Which of 14 crystals of four elements had a maximum zone-centre phonon frequency without LO shift of 820 cm⁻¹, within 20 cm⁻¹? To find out, we calculated the maximum zone-centre phonon frequency without LO shift of one candidate at a time, using LDA in GPAW 26.7.0.

The following table shows the bulk modulus for each candidate, taken from earlier calculations.

| candidate | structure | bulk modulus (GPa) |
|---|---|---|
| Ba2TaSbO6 | Fm-3m | 153.1 |
| BeGaAgS3 | P-1 | 62.7 |
| TiTaCN | P4/mmm | 338.2 |
| ZrTaCN | P4/mmm | 318.0 |
| MgCuPdSn | F-43m | 121.5 |
| Na2MgZnAs2 | P-4m2 | 42.8 |
| GaTlAsP | R3m | 67.3 |
| NaTi2BiO6 | P4mm | 112.5 |
| GaCu2BSe4 | I-4 | 92.0 |
| ZnHgTeSe | R3m | 53.8 |
| ScAlGaN3 | P3m1 | 255.5 |
| ZnCdSeS | R3m | 70.2 |
| AlGa2P2N | I-4m2 | 115.5 |
| AlGa2AsP2 | I-4m2 | 86.2 |

From earlier results we knew that, for crystals of four elements, the maximum zone-centre phonon frequency without LO shift mostly rose with the bulk modulus. So when we needed a higher maximum zone-centre phonon frequency without LO shift, we looked at candidates with a higher bulk modulus.

1. We began with BeGaAgS3 and obtained a maximum zone-centre phonon frequency without LO shift of 636 cm⁻¹.
2. Too low. We moved to a crystal with a higher bulk modulus and chose Ba2TaSbO6, at 153.1 GPa. Its result was 801 cm⁻¹.

This was the crystal we had been looking for, so the search stopped here.